At which biaxial strain in the (001) plane does the static permittivity of NbAlO4 (Pbcn) reach 85, within 3? Answered by PBEsol calculations in the unnamed code. The settings are limited to -2.4, -1.2, 0, +1.2 and +2.4 %.

The first setting, 0 %, gives 68.

The result is too low. To find the direction, a run at -1.2 % follows: 63.

The step went the wrong way, so next is +2.4 % on the other side: 91.

By a linear estimate the target lies at about +1.6 %. Next run at +1.2 %, the nearest setting: 76.

No match. The target of 85 sits between the results for the adjacent settings +1.2 % and +2.4 %, both outside tolerance. +2.4 % is closest with 91. A straight line between the two results meets the target at roughly +1.9 %.

The table lists each run in sequence.

| strain (%) | static relative permittivity |
|---|---|
| 0 | 68 |
| -1.2 | 63 |
| 2.4 | 91 |
| 1.2 | 76 |